Goal: among 13 zinc-doped crystals, find one whose substitution energy is 1.6 eV, allowing 0.1 eV either way. We run MACE-MPA-0 in MACE for one candidate at a time.

The table below lists the distance to the site's neighbours for each candidate, as found in earlier calculations.

| candidate | crystal structure | defect | mean distance to neighbours (Å) |
|---|---|---|---|
| MnGaCo2 | Heusler | Zn-doped, cell of 32 atoms | 2.499 |
| AlRh | CsCl type | Zn-doped, cell of 32 atoms | 2.627 |
| Al4GaInN6 | P3m1 | Zn-doped, cell of 36 atoms | 2.068 |
| AlGa2As3 | Imm2 | Zn-doped, cell of 30 atoms | 2.470 |
| AlGaIn2N4 | I-4 | Zn-doped, cell of 32 atoms | 2.055 |
| BP | zinc blende | Zn-doped, cell of 54 atoms | 2.191 |
| GaInO3 | C2/m | Zn-doped, cell of 30 atoms | 1.980 |
| Al3CoNi2 | P-3m1 | Zn-doped, cell of 36 atoms | 2.594 |
| Al5NiCu2Ag2 | Cm | Zn-doped, cell of 30 atoms | 2.629 |
| Sc5InSbN5 | P3m1 | Zn-doped, cell of 36 atoms | 2.134 |
| Cu2AuAsS4 | P-42m | Zn-doped, cell of 32 atoms | 2.354 |
| InBr | Cmcm | Zn-doped, cell of 24 atoms | 3.119 |
| Al6As5P | Cm | Zn-doped, cell of 36 atoms | 2.474 |

Among zinc-doped crystals, a larger distance to the site's neighbours has mostly gone together with a lower substitution energy in earlier results, which helps guide the choice here.

The first candidate, Zn-doped Al5NiCu2Ag2, gives 0.2 eV. Since that falls short, we go for a smaller distance to the site's neighbours. Zn-doped Cu2AuAsS4, with a distance to the site's neighbours of 2.354 Å, gives -1.7 eV. For Zn-doped Cu2AuAsS4, the value went the wrong way despite the rule of thumb. Clearly the distance to the site's neighbours does not tell the whole story, but we keep going. To bring the value up, we choose a crystal with a smaller distance to the site's neighbours, namely Zn-doped GaInO3 (1.980 Å). The result is 2.1 eV. A linear estimate from the last two results points to a distance to the site's neighbours of roughly 2.029 Å. The closest remaining candidate is Zn-doped AlGaIn2N4, at 2.055 Å, which gives 1.6 eV. This is close enough to the target of 1.6 eV, so the search ends with this crystal after four runs.